Searching crystals of space group P3m1 that contain oxygen for a given minimum optical phonon frequency

We seek, among 8 crystals of space group P3m1 that contain oxygen, one with a minimum optical phonon frequency of 39.19 cm⁻¹ (tolerance 4.00 cm⁻¹). Candidates are calculated one by one with SevenNet-l3i5+D3(BJ) in SevenNet.

Each candidate's mean atomic mass is already available and is listed here.

| candidate | mean atomic mass (u) |
|---|---|
| CaZrO3 | 35.86 |
| LaYO3 | 55.16 |
| LaScO3 | 46.37 |
| LaAgTeO | 97.59 |
| LuScO3 | 53.58 |
| LaAgSeO | 85.44 |
| LaLuO3 | 72.38 |
| LaAgSO | 73.71 |

Earlier results for crystals of space group P3m1 that contain oxygen show that those with a higher mean atomic mass mostly have a lower minimum optical phonon frequency. This guides the choice.

Candidate 1 is LaScO3, with a minimum optical phonon frequency of 123.87 cm⁻¹.

The result is too high, so a crystal with a higher mean atomic mass comes next: LaAgSeO, with a mean atomic mass of 85.44 u. It gives 39.43 cm⁻¹.

Result: LaAgSeO gives 39.43 cm⁻¹, which meets the target. Two runs were needed in all.